# Search for a target defect formation energy among point defects in crystals that contain nitrogen

The search seeks, among 8 point defects in crystals that contain nitrogen, one with a defect formation energy of 8.0 eV to within 0.3 eV, calculating each candidate in turn with SevenNet-l3i5 in SevenNet.

Earlier calculations give the following outward shifts of the neighbours for the candidates.

```
candidate	crystal structure	defect	mean outward shift of neighbours (Å)
YSc2N3	C2/m	N vacancy (next to 5 Sc and 1 Y), cell of 23 atoms	0.11
Sc3ZrN4	Pm-3m	N vacancy (next to 4 Sc and 2 Zr), cell of 31 atoms	0.07
Zr2SN2	P6_3/mmc	Zr vacancy, cell of 39 atoms	0.18
Sc7AlN8	C2/m	Sc vacancy (site 1 of 4), cell of 31 atoms	0.14
Hf4Al2CN	P-3m1	Hf vacancy (next to 3 N), cell of 31 atoms	0.09
ZnN6	C2	N vacancy (site 8 of 8), cell of 41 atoms	-0.49
ScZr2InN4	R3m	In-on-Zr antisite (site 1 of 2), cell of 32 atoms	0.05
InN	zinc blende	N vacancy, cell of 31 atoms	-0.05
```

Earlier results for point defects in crystals that contain nitrogen show that those with a larger outward shift of the neighbours mostly have a higher defect formation energy, which guides the choice of candidates.

1. The first candidate, the In-on-Zr antisite in ScZr2InN4, gives a defect formation energy of 5.0 eV.
2. Since the value is too low, the Zr vacancy in Zr2SN2 follows, with its larger outward shift of the neighbours of 0.18 Å. The result is 10.0 eV.
3. The last two results, joined by a straight line, point to an outward shift of the neighbours near 0.13 Å. Among those left, the Sc vacancy in Sc7AlN8 at 0.14 Å is closest, and it gives 8.1 eV.

This meets the target of 8.0 eV within the tolerance, so the crystal is the one looked for.